**Searching crystals that contain lithium for a chosen transverse speed of sound**

Our goal is a transverse speed of sound of 3.650 km/s, within 0.100 km/s, among 12 crystals that contain lithium. We compute the transverse speed of sound of one candidate after another with WC in SIESTA.

Our starting point is the mean atomic mass of each candidate, listed below.

```
candidate,structure,mean atomic mass (u)
LiPdSn2,Heusler,87.69
Li2Zn,P6/mmm,26.42
Li8Se3S,Pm-3m,27.04
Li2ZrF6,P-31m,24.34
LiPd,CsCl type,56.68
Li8SeS3,Pm-3m,19.22
NaLiCu2Se2,P4mm,52.49
Li2Ag,P6/mmm,40.58
Li2PbO2,C2/c,50.62
BaLi2O2,I4_1/amd,36.64
LiBeP,P4/nmm,15.64
LiNbO3,R3c,29.57
```

For crystals that contain lithium, earlier results link a higher mean atomic mass to a lower transverse speed of sound in most cases. We let this steer the search.

First we calculate LiPd, which gives a transverse speed of sound of 2.111 km/s. We need a higher value, so we choose Li8Se3S, with a lower mean atomic mass of 27.04 u. Its result is 3.200 km/s. Too low. A lower mean atomic mass should help, so we try Li8SeS3 (19.22 u) and get 3.869 km/s. Joining the last two results with a straight line, we expect the target near a mean atomic mass of 21.78 u. The nearest candidate left is Li2ZrF6, with 24.34 u. It yields 3.270 km/s. With a target of 3.650 km/s, the results and the search rule bound the mean atomic mass below by 19.22 u and above by 24.34 u. No untried candidate lies within these bounds, so the search stops after four runs without a result. The closest result is that of Li8SeS3, 3.869 km/s.